For Cr3FeO6 (R3) I looked for the biaxial strain in the (0001) plane that gives a mean nearest-neighbour distance of 1.9461 Å, accepting a deviation of up to 0.0010 Å. The calculations were done with PBE in VASP 6.6.1. My runs are limited to -3, -2, -1 and 0 %.

The first run, at 0 %, gives 1.9539 Å. It is known that stretching a crystal usually moves its atoms apart. The value I have is too high, so I stepped to -2 % on the appropriate side and obtained 1.9383 Å. A linear estimate from the last two points puts the target near -1.0 %. I ran the closest setting, -1 %, and got 1.9455 Å. That meets the target within tolerance. I ended the search after three runs.